## The strain normal to the plane of NiS (NiAs type) as a function of biaxial strain in the (0001) plane

Our task is to find the biaxial strain in the (0001) plane that brings the strain normal to the plane of NiS (NiAs type) to 1.885 %, within 0.300 %. Each trial is a calculation with LDA, run in SIESTA. The available settings are limited to -2.4, -1.2, +1.2 and +2.4 %. Other settings cannot be computed.

We start at -1.2 %. The result is 1.236 %. Here the result is too low. Since a crystal that is stretched in a plane usually gets thinner across it, we can tell where to look rather than guess. The next run uses -2.4 %, and it yields 2.724 %. We have now tried -2.4 % and -1.2 %, which sit next to each other among the settings. Their results lie on either side of 1.885 %, but neither is close enough. The best we can report is -1.2 %, with 1.236 %. A straight line between the two points meets the target at roughly -1.7 %.